# Effect of pressure on the density of ZrH2 (I4/mmm)

The pressure at which ZrH2 (I4/mmm) attains a density of 5.68 g/cm³, within 0.03 g/cm³, is sought through calculations with PBE in VASP. The runs are restricted to 0, 4, 8 and 16 GPa.

The search starts at 0 GPa, with 5.61 g/cm³. The result is too low, and because pressure raises the density, the correction points toward 8 GPa. The run there gives 5.93 g/cm³. The target lies between the results at 0 GPa and 8 GPa, so 4 GPa is tried next, giving 5.78 g/cm³. The target of 5.68 g/cm³ falls between the results of the neighbouring settings 0 GPa and 4 GPa, and the search ends without a setting that meets it. Linear interpolation suggests about 1.6 GPa. Of the two, 0 GPa is closer, with 5.61 g/cm³.